The question is which biaxial strain in the (0001) plane brings the mean nearest-neighbour distance of HfTi2CN2 (P3m1) to 2.201 Å, within 0.002 Å. Calculations with PET-OMat-S in UPET 0.3.1 answer it. The available settings are -1.2, 0, +1.2 and +2.4 %. No others can be run.

The search starts at 0 %. The result is 2.175 Å. So far the result is too low. Since stretching a crystal usually moves its atoms apart, the next setting is +2.4 %. It gave 2.201 Å. This is close enough to 2.201 Å. The search is complete.